Among 8 films that contain nitrogen, we look for one with a minimum direct gap of 0.901 eV, within 0.080 eV, calculating each candidate separately with PBEsol in VASP.

For each candidate, the mean nearest-neighbour distance is already available from earlier calculations.

```json
[
  {"candidate": "YN(110)", "crystal structure": "rock salt", "film": "3.4 Å", "mean nearest-neighbour distance (Å)": 2.145},
  {"candidate": "GaNO4(100)", "crystal structure": "I-4", "film": "4.5 Å", "mean nearest-neighbour distance (Å)": 1.422},
  {"candidate": "Na2LiN3O6(010)", "crystal structure": "Imm2", "film": "5.1 Å", "mean nearest-neighbour distance (Å)": 1.529},
  {"candidate": "Sc2AlIn2N5(100)", "crystal structure": "–", "film": "9 Å, Al at the surface", "mean nearest-neighbour distance (Å)": 2.021},
  {"candidate": "ScAl3N4(11-20)", "crystal structure": "P3m1", "film": "8.0 Å", "mean nearest-neighbour distance (Å)": 1.873},
  {"candidate": "GaInSbN(11-20)", "crystal structure": "P3m1", "film": "3.9 Å", "mean nearest-neighbour distance (Å)": 2.083},
  {"candidate": "ScAl2InN4(110)", "crystal structure": "Imma", "film": "4.3 Å", "mean nearest-neighbour distance (Å)": 2.064},
  {"candidate": "LaCN2Cl(010)", "crystal structure": "P2_1/m", "film": "6.0 Å", "mean nearest-neighbour distance (Å)": 1.773}
]
```

The choice here is guided by earlier results for films that contain nitrogen: a larger mean nearest-neighbour distance mostly comes with a smaller minimum direct gap.

The search begins with Na2LiN3O6(010). Its minimum direct gap is 2.476 eV.

Too high. A larger mean nearest-neighbour distance should help, so ScAl3N4(11-20) (1.873 Å) comes next and yields 2.537 eV.

Against expectation, ScAl3N4(11-20) gives a value further from the target, so the mean nearest-neighbour distance is only part of the picture. The search continues. Since the value is too high, we turn to GaInSbN(11-20), with a larger mean nearest-neighbour distance of 2.083 Å. The result is 1.367 eV.

To bring the value down, the search moves to a larger mean nearest-neighbour distance. With 2.145 Å, YN(110) is chosen, and it gives 0.847 eV.

This is the crystal that was sought, and no further candidates need to be checked.